Calculations (PBE+D3, PySCF) are used to find at which pressure the band gap of SrS (rock salt) equals 2.851 eV, to within 0.010 eV. The calculations used structures previously relaxed with r2SCAN. Calculations can be carried out at 0, 1.5, 3 and 6 GPa and at no other settings.

The first run is made at 1.5 GPa. Result: 2.790 eV. This is too low. The direction is not known from one run, so a second run is made at 3 GPa. It gives 2.728 eV. The last two runs, joined by a straight line, put the target near 0.0 GPa. At 0 GPa, the nearest available setting, 2.854 eV is obtained. This falls within the tolerance, so no further settings were tried.